This section asks one question. What biaxial strain in the (001) plane gives NbSi2 (Cmcm) a mean nearest-neighbour distance of 2.5448 Å, within 0.0020 Å? Runs with rVV10 in VASP settle it. We can compute results at -1.2, 0, +1.2 and +2.4 %, and at no other setting.

A first run at +2.4 % gives 2.5580 Å.

A value that is too high calls for a change of setting. Since stretching a crystal usually moves its atoms apart, the change went toward +1.2 %. This gave 2.5497 Å.

The last two runs define a straight line. It meets the target near +0.5 %. The nearest setting we can use is 0 %, which gives 2.5418 Å.

The search stops here with no match. The results for 0 % and +1.2 % enclose the target of 2.5448 Å, but neither is close enough. Of the two, 0 % is closer, with 2.5418 Å. A linear estimate puts the target at about +0.5 %.